Target: a volume per atom of 26.8 Å³ ± 0.2 Å³ for CdPbSe2 (P4mm). Setting varied: pressure. Method: r2SCAN+rVV10 in the unnamed plane-wave code. Runs are available only at 0, 1, 2 and 4 GPa.

A first calculation at 2 GPa yields 26.0 Å³. The result so far is too low. Since pressure lowers the volume per atom, the next run uses 0 GPa, which gives 27.6 Å³.

From the last two runs, a straight line places the target at roughly 1.0 GPa, so the nearest available setting, 1 GPa, is run next and gives 26.7 Å³. This is within the tolerance, and the search ends.